The target is a transverse strain of -0.14 % for MnSnSe3 (R3), with a tolerance of 0.03 %. The strain along [0001] under uniaxial stress is varied, and each setting is calculated with MACE-MPA-0 in MACE. Only the values -2, -1, +1 and +2 % can be sampled in the calculations.

The starting point is -1 %. It gives 0.14 %. The value so far is too high. We know that a crystal that is stretched in one direction usually shrinks across it. The next run therefore used +2 %. It gave -0.29 %.

The last two runs, joined by a straight line, point to about +1.0 %. At +1 %, the nearest available setting, the result is -0.16 %. The value is within the tolerance. No further runs are needed. The search took three runs.

Below is the full list of runs, in the order in which they were made.

| strain (%) | transverse strain (%) |
|---|---|
| -1 | 0.14 |
| 2 | -0.29 |
| 1 | -0.16 |